We look for the biaxial strain in the (001) plane that gives GeSn2C (P-4m2) a volume per atom of 22.17 Å³, to within 0.05 Å³, using r2SCAN in VASP. The only settings we can calculate are -2, -1, 0, +1 and +2 %.

The run at 0 % gives 21.89 Å³. So far the value is too low, and stretching a crystal usually gives it more volume. This points to +2 % as the next setting. It gives 22.40 Å³. We fit a straight line to the last two runs, which hits the target near +1.1 %. The run at +1 %, closest to that, gives 22.15 Å³. The value is close enough to 22.17 Å³, so the search closes after three runs.